**Which of the crystals that contain sodium has the Fermi velocity we need**

Which of these 14 crystals that contain sodium has a Fermi velocity of 9.6 ×10⁵ m/s, to within 0.4 ×10⁵ m/s? We work through them one at a time with PBE in GPAW. Before starting, it helps to have the mean nearest-neighbour distance of each candidate at hand. These values come from earlier calculations:

| candidate | mean nearest-neighbour distance (Å) |
|---|---|
| NaVS2 (R-3m) | 2.5568 |
| NaCdO2 (P4/mmm) | 2.2759 |
| NaScPd2 (P4/mmm) | 2.8584 |
| NaS (CsCl type) | 2.9457 |
| NaHgCl2 (P4/mmm) | 2.8561 |
| NaSi (rock salt) | 2.9374 |
| NaVS2 (P-3m1) | 2.5611 |
| NaScSn (half-Heusler) | 2.9380 |
| NaPb (CsCl type) | 3.3337 |
| NaInS (P4/mmm) | 2.7054 |
| NaLi2Pb (Heusler) | 3.0459 |
| NaTl (CsCl type) | 3.3313 |
| NaAg (Fd-3m) | 3.0474 |
| NaS (zinc blende) | 2.7454 |

To pick candidates we lean on earlier results for crystals that contain sodium: those with a larger mean nearest-neighbour distance mostly have a higher Fermi velocity. We start with NaS (CsCl type), which gives 4.8 ×10⁵ m/s. Too low. The next candidate is NaPb, with a larger mean nearest-neighbour distance of 3.3337 Å, and it gives 11.2 ×10⁵ m/s. A straight line through the last two results puts the target at a mean nearest-neighbour distance of about 3.2367 Å. Of the candidates left, NaTl comes nearest (3.3313 Å), and it gives 9.8 ×10⁵ m/s. That is close enough to 9.6 ×10⁵ m/s, and this crystal is the one we were after.